**Crystals of space group P3m1 that contain ruthenium selected by mean nearest-neighbour distance**

Among 13 crystals of space group P3m1 that contain ruthenium, one with a mean nearest-neighbour distance of 2.54 Å within 0.03 Å is sought. Candidates are calculated one after another using r2SCAN in the unnamed plane-wave code.

The mean atomic mass of each candidate is already known and is listed below.

```
candidate   mean atomic mass (u)
Ni2Ir3Ru                   132.5
TiRuMo2N4                   49.6
Al6CoNiRu                   42.3
Ti3Al2RuN2                  40.8
Al3CoNiRu                   49.9
Al3NiIrRu                   72.2
AgIrRuMo                   124.3
AgRh2Ru                    103.7
TiRu2MoN4                   50.2
HfNbRu2N4                   66.2
Ti2AlRu                     55.9
FeCoRuGe                    72.1
TiAgIrRu                   112.3
```

The choice of candidates rests on a trend seen in earlier results for crystals of space group P3m1 that contain ruthenium, where a higher mean atomic mass mostly comes with a larger mean nearest-neighbour distance.

The first candidate is TiRuMo2N4, with a mean nearest-neighbour distance of 2.10 Å.

This is too low, so a crystal with a higher mean atomic mass is taken next: TiAgIrRu, whose mean atomic mass is 112.3 u. It gives 2.69 Å.

A straight line through the last two results places the target at a mean atomic mass of about 96.4 u. Of the remaining candidates, AgRh2Ru comes closest (103.7 u) and gives 2.65 Å.

The last two results, taken on a straight line, point to a mean atomic mass of about 80.1 u. The closest remaining crystal, Al3NiIrRu with 72.2 u, gives 2.52 Å.

This crystal thus meets the target of 2.54 Å within the tolerance and ends the search after four runs.